# Screening of films that contain titanium for a chosen density of states near the Fermi level

Which of 11 films that contain titanium reaches a density of states near the Fermi level of 0.590 states/eV per atom? A deviation of up to 0.030 states/eV per atom is accepted. The candidates are calculated one after the other, using r2SCAN in the unnamed plane-wave code.

Earlier calculations give the mean nearest-neighbour distance for every candidate. The table lists them.

<table>
<tr><th>candidate</th><th>crystal structure</th><th>film</th><th>mean nearest-neighbour distance (Å)</th></tr>
<tr><td>TiSiGe(010)</td><td>Fdd2</td><td>8.6 Å</td><td>2.52</td></tr>
<tr><td>TiAl2W3C2(11-20)</td><td>P3m1</td><td>7.5 Å</td><td>2.21</td></tr>
<tr><td>TiTa2Si2(100)</td><td>P4/mbm</td><td>6.6 Å</td><td>2.52</td></tr>
<tr><td>LiTiO2(11-20)</td><td>R-3m</td><td>7.2 Å</td><td>1.95</td></tr>
<tr><td>ZrHfTiN3(010)</td><td>Imm2</td><td>4.4 Å</td><td>2.16</td></tr>
<tr><td>Ti3Al2Mo5(010)</td><td>–</td><td>12 Å, Al at the surface</td><td>2.65</td></tr>
<tr><td>Ti2N(100)</td><td>I4_1/amd</td><td>8.2 Å</td><td>2.03</td></tr>
<tr><td>ZrHf2TiN4(010)</td><td>C2/m</td><td>7.9 Å</td><td>2.11</td></tr>
<tr><td>Ti2TaBi(110)</td><td>P4/mmm</td><td>4.9 Å</td><td>2.70</td></tr>
<tr><td>TiTaAl4(010)</td><td>Amm2</td><td>9.7 Å</td><td>2.73</td></tr>
<tr><td>TiNbO4(100)</td><td>I-4m2</td><td>5.9 Å</td><td>1.90</td></tr>
</table>

Earlier results cover films that contain titanium. Within this group, the density of states near the Fermi level is mostly higher when the mean nearest-neighbour distance is larger. This trend guides the next choice. The search starts with TiTa2Si2(100). The calculated density of states near the Fermi level is 0.960 states/eV per atom. The value lies above the target. So the next candidate should have a smaller mean nearest-neighbour distance. ZrHfTiN3(010) is chosen, at 2.16 Å. Its result is 0.508 states/eV per atom. By a straight line through the last two points, the target needs a mean nearest-neighbour distance of about 2.23 Å. Of the remaining crystals, TiAl2W3C2(11-20) is closest with 2.21 Å. It yields 0.562 states/eV per atom. TiAl2W3C2(11-20) meets the target with 0.562 states/eV per atom. The search took three runs.